The question was which of 11 crystals that contain nickel had a maximum lasting d-shell moment of 1.88 μB, within 0.07 μB. The maximum lasting d-shell moment was calculated for one candidate at a time with PBEsol+DMFT in w2dynamics. Before these calculations, the structures had been relaxed using r2SCAN. DMFT describes the paramagnet at 600 K. The maximum instantaneous d-shell moment of each candidate was already known from earlier calculations and is listed below.

\begin{tabular}{lr}
\hline
candidate & max. instantaneous moment of a d shell (μB) \\
\hline
ZrInNi2 (P6\_3/mmc) & 1.015 \\
Zn2Ni6C (Fm-3m) & 0.997 \\
Al5Ni (C2/m) & 0.999 \\
SrNi3O4 (P4/mmm) & 1.896 \\
Al3CoNiRu (P3m1) & 1.341 \\
NbNi4P2 (P4\_2/mnm) & 1.745 \\
NiSiGe (P4/nmm) & 0.979 \\
HfVNi4 (Pmmn) & 1.875 \\
Al3Ni2 (P-3m1) & 0.937 \\
SrNiO2 (Cmcm) & 1.919 \\
Ga2Ni9Ge (P-3m1) & 1.011 \\
\hline
\end{tabular}

Previous results for crystals that contain nickel indicated that the maximum instantaneous d-shell moment and the maximum lasting d-shell moment mostly rose together, with a larger maximum instantaneous d-shell moment usually meaning a larger maximum lasting d-shell moment. This informed the selection. For the first candidate, Zn2Ni6C, the calculation gave a maximum lasting d-shell moment of 0.02 μB. The value fell short of the target, and SrNiO2, whose maximum instantaneous d-shell moment of 1.919 μB was larger, was calculated next. It gave 1.88 μB. This crystal met the target within the tolerance, which concluded the search after two runs.